**Search over pressure for a target mean nearest-neighbour distance of Sr2ZrNbO6 (P4/mmm)**

This search looked for the pressure that brought the mean nearest-neighbour distance of Sr2ZrNbO6 (P4/mmm) to 2.1561 Å, within 0.0030 Å, using PBEsol calculations in GPAW. Runs were possible only at 0, 5, 10 and 15 GPa.

The first run, at 0 GPa, gave 2.1894 Å.
The value so far was too high. Since pressure usually brings the atoms closer together, the next run used 5 GPa, which gave 2.1707 Å.
A linear estimate from the last two runs put the target at about 8.9 GPa, so the next run was at 10 GPa, the closest setting available. It gave 2.1540 Å.
Since this lay within the tolerance, the search was complete.